### A target minimum direct gap among crystals that contain lead

Which of 10 crystals that contain lead has a minimum direct gap of 1.510 eV, within 0.100 eV? To answer this, HSE06 calculations are run in VASP 6.6.1 on one candidate after another. Structural relaxation had been carried out with PBE before the properties were calculated.

The known values of the mean atomic mass for the candidates are collected in the following table.

| candidate | structure | mean atomic mass (u) |
|---|---|---|
| ScTaPb2S6 | C2/m | 83 |
| MgPbTeSe | R3m | 110 |
| BaSrHfPbO6 | Pmm2 | 71 |
| Si2PbC3 | Imm2 | 50 |
| NbInPb2O6 | Amm2 | 72 |
| ZrTiPb2O6 | Pmm2 | 65 |
| Pb5Te2S3 | I-4m2 | 139 |
| PbSb2O6 | P-31m | 61 |
| Pb4SeS3 | R-3m | 125 |
| Sr2TiPbO6 | P4/mmm | 53 |

Earlier results suggest a useful rule for crystals that contain lead: where the mean atomic mass is higher, the minimum direct gap is mostly smaller. The search followed this rule in choosing candidates.

For ZrTiPb2O6, the first candidate, the minimum direct gap is 3.696 eV.

This is too high, so a crystal with a higher mean atomic mass is tried next: Pb4SeS3, whose mean atomic mass is 125 u. It gives 0.958 eV.

A straight line through the last two results puts the target at a mean atomic mass of about 113 u. Of the remaining candidates, MgPbTeSe comes nearest, with 110 u, and it gives 1.432 eV.

The result agrees with the target of 1.510 eV within the tolerance, and the search among the crystals ends here.